### Search over the biaxial strain in the (0001) plane for a desired volume per atom of ScAl2N3 (P3m1)

We want to find the biaxial strain in the (0001) plane at which ScAl2N3 (P3m1) has a volume per atom of 12.35 Å³, allowing a tolerance of 0.03 Å³. The calculations use PBE in ABINIT. The available settings for this search are -1, 0, +1 and +2 %, so the answer has to be taken from these alone.

At 0 %, the starting point, the result is 11.97 Å³. Because stretching a crystal usually gives it more volume, a result that is too low tells us which side of the range to try next. We therefore choose +1 % and obtain 12.16 Å³. Drawing a straight line through the two most recent points gives roughly +2.0 % for the target. The closest setting we can use is +2 %, and it yields 12.34 Å³. This is within the tolerance of the target, so the search ends here.

The runs are gathered below in the order they were performed.

<table>
<tr><th>strain (%)</th><th>volume per atom (Å³)</th></tr>
<tr><td>0</td><td>11.97</td></tr>
<tr><td>1</td><td>12.16</td></tr>
<tr><td>2</td><td>12.34</td></tr>
</table>